## Looking among crystals that contain indium for a set band gap

A band gap of 2.88 eV, to within 0.20 eV, is wanted from among 13 crystals that contain indium. The band gap is worked out in VASP 6.6.1 with PBE0, one crystal at a time. Before these calculations, each structure was relaxed using PBE. Below are the candidates and their already known mean atomic mass.

| candidate | structure | mean atomic mass (u) |
|---|---|---|
| AlGaInAs3 | P3m1 | 72.72 |
| NaInSi2O6 | C2/c | 29.00 |
| GaIn5N6 | P3m1 | 60.66 |
| InAs | wurtzite | 94.87 |
| Sc2InN3 | I4/mmm | 41.13 |
| InF3 | R-3c | 42.95 |
| YSc4Al4InN10 | P-1 | 31.58 |
| In4Te2SeS | Pm | 103.19 |
| ScInN2 | R-3m | 46.95 |
| In2O3 | P-3m1 | 55.53 |
| Al3In2BN6 | P3m1 | 33.79 |
| AlIn2Sb3 | P3m1 | 103.65 |
| NaInGeS4 | P6_3 | 48.38 |

In earlier results for crystals that contain indium, the band gap was mostly smaller where the mean atomic mass was higher. This rule, limited to crystals that contain indium, informs the selection. Starting with AlIn2Sb3, the result is 1.20 eV. That is too low, so next comes a crystal with a lower mean atomic mass: InAs, at 94.87 u. It gives 0.77 eV. InAs does not follow the guide: its result is further off. Mean atomic mass alone does not decide the matter, and the search continues. Since the value is too low, GaIn5N6 is chosen for its lower mean atomic mass of 60.66 u. Its result is 1.40 eV. Since the value is too low, Sc2InN3 is chosen for its lower mean atomic mass of 41.13 u. Its result is 2.36 eV. On a linear estimate the target needs a mean atomic mass of about 30.55 u. Among the remaining candidates, YSc4Al4InN10 is closest at 31.58 u. Its result is 2.90 eV. This is the crystal that was looked for, so the search ends here.